The search is for one of 12 crystals that contain boron with a maximum zone-centre phonon frequency without LO shift of 874.20 cm⁻¹, give or take 20.00 cm⁻¹. Each candidate is calculated in turn with r2SCAN in the unnamed code. The volume per atom of every candidate is known from previous calculations. Here they are:

\begin{tabular}{lr}
\hline
candidate & volume per atom (Å³) \\
\hline
BN (zinc blende) & 5.88 \\
Al3BN4 (Cmc2\_1) & 9.17 \\
NbBO4 (I4\_1/amd) & 8.88 \\
AlBP2 (P-4m2) & 15.89 \\
InBP2 (R-3m) & 15.88 \\
AuBS2 (P3m1) & 16.21 \\
B3SbAsP (P3m1) & 14.45 \\
ThVB4 (Cmmm) & 10.95 \\
ThTiB4 (Cmmm) & 11.43 \\
Ta2B (CdI2 type) & 14.51 \\
GaBSb2 (R3m) & 23.30 \\
Ga3B2Sb5 (R3m) & 24.40 \\
\hline
\end{tabular}

For crystals that contain boron, earlier results show that volume per atom and maximum zone-centre phonon frequency without LO shift tend to move in opposite directions: a larger volume per atom mostly means a lower maximum zone-centre phonon frequency without LO shift. We use this to pick the next candidate. Our first calculation, for AlBP2, gives 671.87 cm⁻¹. The value lies below the target. A crystal with a smaller volume per atom should help, so Al3BN4 (9.17 Å³) is next, giving 877.29 cm⁻¹. With this result, the search is over: this is the crystal we wanted, found after two runs.